# Search among crystals of space group Immm for a wanted Debye temperature

Calculations with MACE-MPA-0 in MACE were run one candidate at a time to find which of 10 crystals of space group Immm had a Debye temperature of 375.91 K, within 10.00 K. Earlier calculations had given the mean nearest-neighbour distance for every candidate. The values were as follows.

| candidate | mean nearest-neighbour distance (Å) |
|---|---|
| Hf3V2N5 | 2.16 |
| Ta2Nb3C5 | 2.24 |
| In3Au | 2.97 |
| Li2TiO3 | 2.00 |
| Ni4Rh | 2.48 |
| Li9Sb2As | 2.70 |
| K2TiO3 | 2.20 |
| Na2TiO3 | 2.08 |
| Th2FeN3 | 2.16 |
| GaIn2N3 | 2.23 |

Among crystals of space group Immm, earlier results indicated that the Debye temperature was mostly lower where the mean nearest-neighbour distance was larger. The search was guided by this. The search began with Hf3V2N5. Its Debye temperature was calculated as 473.90 K. With the result too high, we chose Ta2Nb3C5, whose mean nearest-neighbour distance of 2.24 Å was larger. Its calculation gave 644.69 K. Ta2Nb3C5 did not follow the rule of thumb, and its result ended further from the target. The mean nearest-neighbour distance therefore did not fully decide the outcome, and we carried on. Because the last result was too high, Li9Sb2As, with a larger mean nearest-neighbour distance of 2.70 Å, was calculated next and gave 383.01 K. This was the crystal in question, found after three runs.